The question here is at which biaxial strain in the (001) plane the volume per atom of AlGa3As2N2 (Cmm2) reaches 16.27 Å³, within 0.01 Å³. We answer it with PBEsol calculations in VASP 6.6.1. The available settings are limited to -1, -0.5, 0, +0.5 and +1 %.

At 0 %, the first calculation yields 16.21 Å³. Our current value is too low, and stretching a crystal usually gives it more volume. The search therefore moves to +0.5 %, which gives 16.28 Å³. This lies within the tolerance around the target of 16.27 Å³, and the search stops after two runs. To hit 16.27 Å³ exactly, interpolation between the runs suggests a setting of about +0.429 %.